# Searching crystals that contain indium for one with a wanted formation energy

You wanted to know which of the 12 crystals that contain indium has a formation energy of -2.815 eV/atom, within 0.060 eV/atom. Since the formation energy has to be calculated for one candidate at a time, I ran them one after another with PBEsol in Quantum ESPRESSO 7.5. The following table gives the mean nearest-neighbour distance of all the candidates, as found in earlier calculations.

```
candidate	mean nearest-neighbour distance (Å)
AlGaInP3 (P3m1)	2.39
AlIn2Sb3 (Imm2)	2.71
TaInSe2 (P-6m2)	2.66
Al2GaIn2Sb5 (C2)	2.69
YSc3InN5 (Imm2)	2.25
AlGa2InSe6 (R3)	2.54
Ga2InN3 (P3m1)	1.97
In8AsP7 (Fmm2)	2.55
GaInTe3 (P6_3/mmc)	2.80
In3Au (Fm-3m)	3.09
GaIn3As3P (Pm)	2.51
ScAl2InO6 (R3)	1.92
```

Since earlier results for crystals that contain indium show that a larger mean nearest-neighbour distance mostly comes with a higher formation energy, I let this guide the choice.

To begin with I took TaInSe2, which gave -0.666 eV/atom.

This was too high, which called for a smaller mean nearest-neighbour distance. I chose Ga2InN3 at 1.97 Å, and the result was -0.349 eV/atom.

Contrary to the rule of thumb, Ga2InN3 took the value further from the target, which shows that the mean nearest-neighbour distance does not decide everything. The search went on nonetheless. To bring the value down, the next candidate needed a smaller mean nearest-neighbour distance, so I took ScAl2InO6 (1.92 Å), which gave -2.835 eV/atom.

This is therefore the crystal the search was meant to find, reached after three runs.